Our task concerns Si2GeSn2 (Imm2). We look for the strain along [100] under uniaxial stress at which its mean nearest-neighbour distance is 2.5157 Å, within 0.0010 Å. The calculations use PBEsol and run in the unnamed code. Keep in mind that only a few settings are available. They are -1.2, 0, +1.2 and +2.4 %.

Our starting point is 0 %. There the calculation gives 2.5011 Å.

The current value is too low. Here the physics helps, since stretching a crystal usually moves its atoms apart. The next setting is therefore +1.2 %. It gives 2.5083 Å.

Draw a straight line through the last two runs. It reaches the target at about +2.4 %. The nearest available setting is +2.4 %, which gives 2.5153 Å.

That is what we wanted. The target of 2.5157 Å is reached within the tolerance, and the search ends after three runs.

The table below lists every run described above, in the order in which it was made.

| strain (%) | mean nearest-neighbour distance (Å) |
|---|---|
| 0 | 2.5011 |
| 1.2 | 2.5083 |
| 2.4 | 2.5153 |